We search for the strain along [0001] under uniaxial stress that brings the Fermi velocity of Au (P6_3/mmc) to 12.78 ×10⁵ m/s ± 0.01 ×10⁵ m/s. All runs use PBEsol in Quantum ESPRESSO. Calculations can be done at -1.5, -0.75, 0, +0.75 and +1.5 % only.

The first run, at 0 %, gives 12.84 ×10⁵ m/s. The value is above the target. To find the direction, we run at -1.5 % and get 12.78 ×10⁵ m/s. The result meets the target of 12.78 ×10⁵ m/s within the tolerance. The search ends after two runs.